## Finding the thickness of a film with (101) faces at which Al2Cu (I4/mcm) reaches a target mean nearest-neighbour distance

We determine at what thickness of a film with (101) faces the mean nearest-neighbour distance of Al2Cu (I4/mcm) comes to 2.4966 Å within a tolerance of 0.0020 Å. The calculations are carried out with MACE-MPA-0 in MACE. Runs are available at 3.7, 5.6, 7.5 and 9.4 Å and at no other setting.

At 9.4 Å, the starting point of the search, the result is 2.5104 Å. With the first run placed at the outermost setting and its result above the target, every remaining candidate lies on one side. The next step is 7.5 Å, and it gives 2.5072 Å.

Moving on in the same direction, as the last step did not go far enough, we calculate at 5.6 Å and obtain 2.4965 Å. Since this falls inside the tolerance, the search ends, after three runs in total.